I have 11 crystals that contain oxygen to choose from and want one with a refractive index of 1.997, within 0.020. The refractive index is calculated with LDA in VASP 6.6.1, candidate by candidate.

From earlier calculations I already know the minimum direct gap of each candidate:

| candidate | structure | minimum direct gap (eV) |
|---|---|---|
| ScAlO3 | R3c | 4.84 |
| AlGaO3 | R32 | 4.49 |
| LaScO3 | P3m1 | 3.81 |
| ZrO2 | fluorite | 3.78 |
| Li2SiO3 | Cmc2_1 | 5.68 |
| YAlO3 | R-3 | 4.74 |
| ZrO2 | rutile | 3.59 |
| LaScO3 | P-6m2 | 1.86 |
| HfO2 | rutile | 3.87 |
| TiSnPb2O6 | I4/m | 2.31 |
| CaZnSi2O6 | C2/c | 4.34 |

I choose the next candidate using a trend from earlier results: in crystals that contain oxygen, a larger minimum direct gap mostly comes with a lower refractive index.

My first calculation is for ZrO2 (rutile), and it gives 2.269. Since the value is too high, I choose a crystal with a larger minimum direct gap, namely YAlO3 at 4.74 eV. Its result is 1.999. With this crystal I have found the one with 1.997, after two runs in all.